Using HSE06 in VASP, we look for a crystal with an electron affinity of 2.49 eV, within 0.06 eV, among 10 films that contain barium. The candidates are calculated one by one. Before these calculations, all structures were relaxed with PBE.

The following table shows the band gap for all candidates, known from earlier calculations.

| candidate | crystal structure | film | band gap (eV) |
|---|---|---|---|
| BaTe(110) | rock salt | 7.5 Å | 1.57 |
| BaS(110) | rock salt | 6.8 Å | 2.00 |
| Ba2LaNbO6(010) | C2/m | 12.3 Å | 3.65 |
| BaCaMg4N4(110) | – | 11 Å, Ca at the surface | 0.59 |
| BaCd2TeC(11-20) | P3m1 | 8.8 Å | 1.20 |
| BaCd2As2(10-11) | P-3m1 | 3.5 Å | 1.55 |
| Ba2S3(110) | I4_1md | 8.6 Å | 3.11 |
| Ba2ScTaS6(11-20) | R-3 | 3.5 Å | 0.97 |
| BaSrMg4N4(110) | – | 11 Å, Sr at the surface | 0.46 |
| BaHCl(100) | P4/nmm | 4.4 Å | 5.13 |

Earlier results tell us something useful here: among films that contain barium, the electron affinity is mostly smaller when the band gap is larger. The choice of candidates follows this trend. For BaCd2TeC(11-20), our first candidate, the calculation gives 2.99 eV. The value is too high, so we choose BaS(110), which has a larger band gap of 2.00 eV. The calculation gives 2.01 eV. Fitting a straight line through the last two results, the target lies near a band gap of 1.61 eV. So we try BaTe(110), with a band gap of 1.57 eV, and obtain 2.47 eV. This lies within the tolerance of the target, so we have found our crystal.